Which biaxial strain in the (100) plane gives HfGeSn2O8 (Pmmm) a band gap of 1.126 eV? A deviation of up to 0.010 eV is accepted. The band gap is calculated with PBEsol in VASP. Only -1.6, -0.8, 0, +0.8 and +1.6 % are open to calculation.

We start at -0.8 % and get 1.304 eV.

The value is too high. One run cannot tell the direction. We try -1.6 % next and get 1.381 eV.

Assuming a straight line through the last two runs, the target falls at about +1.05 %. The nearest setting, +0.8 %, gives 1.158 eV.

That is closer, yet still short of the target. So we continue to +1.6 % and get 1.090 eV.

The search ends without a match. The target, 1.126 eV, lies between the results for +0.8 % and +1.6 %, and both miss the tolerance. Closest: +0.8 %, giving 1.158 eV. Linear interpolation puts the target near +1.18 %.